Adjusting biaxial strain in its plane to reach a target effective hole mass for CuF2 (single layer)

To identify the biaxial strain in its plane giving an effective hole mass of 1.828 mₑ (tolerance 0.010 mₑ) for CuF2 (single layer), we performed PBEsol calculations in GPAW 26.7.0 at several settings. Runs are available at 0, +1, +2 and +4 % and at no other settings.

We began at +4 %, which yields 1.643 mₑ. An undershoot at the very first run, which used the outermost setting, leaves a single direction open. Moving one step in that direction, to +1 %, gives 1.833 mₑ. This lies within the tolerance, and the search ends here.